The target is a mean nearest-neighbour distance of 2.7874 Å ± 0.0030 Å for InPd (CsCl type). The required pressure is found from rSCAN runs in VASP 6.6.1. The accessible settings are restricted to 0, 2.5, 5, 7.5 and 10 GPa.

A first calculation at 0 GPa yields 2.8332 Å. With the value too high, the next step follows from physics: pressure usually brings the atoms closer together. Hence 2.5 GPa, giving 2.8162 Å. A straight line through the last two runs reaches the target at about 6.7 GPa. The nearest available setting, 7.5 GPa, gives 2.7877 Å. After three runs, the result at 7.5 GPa, 2.7877 Å, matches the target.